## Screening point defects in crystals that contain tungsten for a specified change in volume per atom

The aim is to find, among 10 point defects in crystals that contain tungsten, one with a change in volume per atom of 0.496 %, within 0.100 %. Candidates are calculated one by one with GFN1-xTB in tblite.

Candidates and their distance to the site's neighbours, from prior calculations:

| candidate | crystal structure | defect | mean distance to neighbours (Å) |
|---|---|---|---|
| W | bcc | Mo-doped, cell of 32 atoms | 2.8158 |
| TaW3SeS7 | P3m1 | 4.76% P | 2.5135 |
| W3MoSe8 | Pmm2 | 12.5% Br | 2.8986 |
| W3MoSe3S5 | Cm | 10% P | 2.4625 |
| WMoSe2S2 | P-6m2 | 12.5% As, +1.5% biaxial strain in the (0001) plane | 2.5815 |
| W2MoS6 | Cm | Nb-doped, cell of 36 atoms | 2.4273 |
| WMoSe3S | Pmn2_1 | 16.7% P | 2.4935 |
| W4SeS7 | Cm | P-doped, cell of 24 atoms | 2.4572 |
| WS2 | P6_3/mmc | As-doped, +2.4% biaxial strain in the (0001) plane, cell of 24 atoms | 2.5213 |
| WMoSeS3 | Pm | P-doped, cell of 24 atoms | 2.5039 |

Among point defects in crystals that contain tungsten, a larger distance to the site's neighbours mostly goes with a larger change in volume per atom, according to earlier results. The search uses this. For W3MoSe3S5 with 10% P, the first candidate, the change in volume per atom comes out as -1.237 %. To bring the value up, WMoSe2S2 with 12.5% As is taken next, with a larger distance to the site's neighbours of 2.5815 Å. It gives -1.067 %. The result falls short of the target. Next is a crystal with a larger distance to the site's neighbours, Mo-doped W (2.8158 Å), which gives 0.170 %. Joining the last two results by a straight line, the target corresponds to a distance to the site's neighbours near 2.8775 Å. Next is W3MoSe8 with 12.5% Br, at 2.8986 Å, giving 4.971 %. The search ended without a match. The wanted crystal should have a distance to the site's neighbours between 2.8158 Å and 2.8986 Å. None of the untried candidates lies in this interval. Closest: Mo-doped W, with 0.170 %.